# Screening crystals of space group Pm for a target formation energy

One candidate at a time, SevenNet-l3i5 calculations in SevenNet 0.13.0 give the formation energy of 10 crystals of space group Pm, until one reaches −2.2351 eV/atom within 0.0900 eV/atom.

For each candidate, the mean nearest-neighbour distance is already known from earlier calculations:

```
candidate	mean nearest-neighbour distance (Å)
CoNi2AuSi4	2.3020
MnAl5Co2NiPt	2.4869
Li4Ta3NbGe4O20	1.8223
Zr4S5O3	2.2872
Na2TaNbO6	2.0500
Li4TaNb3Ge4O20	1.8179
HfTiMo2Si8	2.5098
La2LuYO6	2.2777
Fe3NiAs4	2.3159
CoNi3Si3Ge	2.2987
```

Among crystals of space group Pm, a larger mean nearest-neighbour distance mostly goes with a higher formation energy, according to earlier results. This guides the choice of candidates.

The first run, for CoNi2AuSi4, yields a formation energy of −0.3343 eV/atom.

Since the value is above the target, a crystal with a smaller mean nearest-neighbour distance is chosen next. This is Li4Ta3NbGe4O20, at 1.8223 Å, and it gives −2.2872 eV/atom.

The value meets the target −2.2351 eV/atom within the tolerance, so this crystal is the result of the search.